Finding the biaxial strain in the (001) plane that gives Hf2GeSnO8 (Immm) a chosen volume per atom

Our goal: tune the biaxial strain in the (001) plane until the volume per atom of Hf2GeSnO8 (Immm) comes to 12.019 Å³, to within 0.020 Å³. Each run is a PBE calculation done in Quantum ESPRESSO 7.5. Keep in mind that runs are possible only at -2.4, -1.6, -0.8 and 0 %, and at no other setting.

At -2.4 %, our first calculation comes out at 11.531 Å³. The value so far is too low. We know that stretching a crystal usually gives it more volume, so the next setting should be on the side this points to. That is -0.8 %, and it gives 11.861 Å³.

The linear estimate from the last two runs is about -0.03 %. We take 0 %, the nearest setting we have, which gives 12.028 Å³. This result is close enough to the target of 12.019 Å³, which ends the search.